We search for the strain along [001] under uniaxial stress that brings the volume per atom of ReO3 (ReO3 type) to 13.87 Å³ within 0.02 Å³, using MACE-MPA-0 in MACE. The available runs cover -1, 0, +1 and +2 % and no settings in between.

Starting at −1 %, the result is 13.50 Å³.

The current result is too low, and stretching a crystal usually gives it more volume. The search therefore tries 0 % next and obtains 13.62 Å³.

The straight line through the two latest runs hits the target at about +2.1 %. We take +2 %, the nearest setting, and obtain 13.86 Å³.

This lies within the tolerance around the target of 13.87 Å³, so the search stops after three runs.